We searched for the biaxial strain in the (001) plane that brings the mean nearest-neighbour distance of AlGaIn2P4 (Cm) to 2.4326 Å within 0.0010 Å, calculating each setting with GFN1-xTB in tblite. The available runs are restricted to -3, -2, -1 and 0 %, and intermediate settings were not computed.

Starting at −3 %, we obtain 2.4049 Å. The value so far is too low, and since stretching a crystal usually moves its atoms apart, the next run moved to −1 %, which gave 2.4237 Å. A linear estimate from the last two runs points to about −0.1 %. We used 0 %, as near to this as possible, and found 2.4322 Å. With this the target of 2.4326 Å is met within the tolerance, and the search is complete.